Searching crystals that contain arsenic for a target maximum zone-centre phonon frequency without LO shift

Among 11 crystals that contain arsenic, which reaches a maximum zone-centre phonon frequency without LO shift of 406.3 cm⁻¹ to within 7.0 cm⁻¹? Calculations with GPAW 26.7.0 at the PBEsol level, one crystal at a time, decide it. Each candidate with its known mean atomic mass:

```
candidate           mean atomic mass (u)
NbSiAs (P4/nmm)                     65.3
Ga2InSbAs2 (I-4m2)                  87.6
Mg6AsP3 (R-3m)                      31.4
K4CdAs2 (R-3m)                      59.8
CaLiAs (P-6m2)                      40.6
GaCuPtAs (P3m1)                    100.8
SrLiAs (P-6m2)                      56.5
CaCdAsI (P-6m2)                     88.6
In4AsP3 (Cm)                        78.4
AlGa2InAs4 (P-4m2)                  72.6
Al2InSbAs2 (Imm2)                   73.4
```

For crystals that contain arsenic, earlier results mostly pair a higher mean atomic mass with a lower maximum zone-centre phonon frequency without LO shift, and this guides the search. Starting with CaCdAsI, the maximum zone-centre phonon frequency without LO shift comes out as 230.6 cm⁻¹. Below the target, hence CaLiAs next, whose mean atomic mass of 40.6 u is lower. Result: 456.4 cm⁻¹. From a straight line through the last two points, the mean atomic mass should be near 51.3 u. We choose SrLiAs, with 56.5 u, and obtain 409.2 cm⁻¹. That matches 406.3 cm⁻¹ within tolerance, and this crystal is the one looked for, found after three runs.